Which of the 12 crystals that contain aluminium reaches a maximum zone-centre phonon frequency without LO shift of 455.32 cm⁻¹, within 10.00 cm⁻¹? The candidates are calculated in turn with PBE, using the unnamed plane-wave code.

The table below lists the bulk modulus of every candidate, taken from earlier calculations.

```
candidate,bulk modulus (GPa)
Al2Co (I4/mmm),142
YScAlN3 (P3m1),190
Al2SbP (R3m),61
ScAlO3 (R32),198
AlAgSeS (R3m),47
Al2AsP (C2),75
Al2GaSb2As (P3m1),52
Al3GaIn2Sb6 (P3m1),43
AlSn (WC type),48
ScAlGaN3 (C2/c),209
Sc2AlN3 (R3),143
AlInCdO4 (R3m),147
```

Among crystals that contain aluminium, a higher bulk modulus has mostly been found together with a higher maximum zone-centre phonon frequency without LO shift in earlier results. The search makes use of this.

We begin with AlInCdO4, which gives 645.20 cm⁻¹.

The value is above the target, which points to a lower bulk modulus. Accordingly, Al2SbP (bulk modulus 61 GPa) is calculated and gives 403.94 cm⁻¹.

According to a straight line through the last two points, the target lies at a bulk modulus of about 79 GPa. The remaining candidate closest to this is Al2AsP (75 GPa), giving 423.27 cm⁻¹.

Too low. We move to a higher bulk modulus and take Al2Co, whose bulk modulus is 142 GPa. The result is 452.84 cm⁻¹.

This crystal is therefore the one that was sought, and the search ends here.